Selection of a crystal with a target transverse speed of sound from crystals of four elements

The target is a transverse speed of sound of 4.379 km/s, within 0.070 km/s, among 11 crystals of four elements. The transverse speed of sound is obtained for one candidate at a time from SevenNet-l3i5 calculations in SevenNet. For all candidates, the mean atomic mass is available beforehand. The values are as follows.

```
candidate	mean atomic mass (u)
Mg3ZnGe4O12 (C2)	31.0
Co2Ni2SiGe3 (Pm)	60.2
HfSi2SnO8 (P2_1)	40.1
ScAlGaN3 (Imm2)	30.6
TaNbAl2O8 (Cm)	38.0
Zr4Ti4Ag3Hg (I4mm)	90.0
TiCoRuSi6 (Imm2)	41.8
KZr2AlO6 (Amm2)	34.5
SrCaIr2O6 (Amm2)	60.8
HfTi2WO8 (Pmmm)	48.8
TaMnAlIr (F-43m)	113.8
```

The choice is guided by earlier results for crystals of four elements, in which those with a higher mean atomic mass mostly have a lower transverse speed of sound.

The first candidate is HfSi2SnO8, whose transverse speed of sound comes out as 2.318 km/s. As the value falls short of the target, the next candidate is chosen with a lower mean atomic mass. This is ScAlGaN3 (30.6 u), which yields 4.423 km/s. This crystal is the one looked for, and no further candidates need to be examined.